This section seeks the thickness of a film with (001) faces for which CO2 (P4_12_12) attains an electron affinity of 2.850 eV, allowing a deviation of 0.010 eV. The electron affinity is calculated with HSE06 using the unnamed plane-wave code. Structural relaxation had been carried out beforehand with PBE, and the resulting structures were used without further change. Runs were possible at 4.2, 7.1, 9.9 and 12.7 Å only, and the discussion below is confined to these settings.

As a starting point, the calculation at 9.9 Å gives 2.896 eV. The result is too high. Since one run alone does not indicate the direction in which to proceed, a further calculation follows at 12.7 Å, which yields 2.850 eV. The deviation from the target is within the tolerance. The search is accordingly complete after two runs.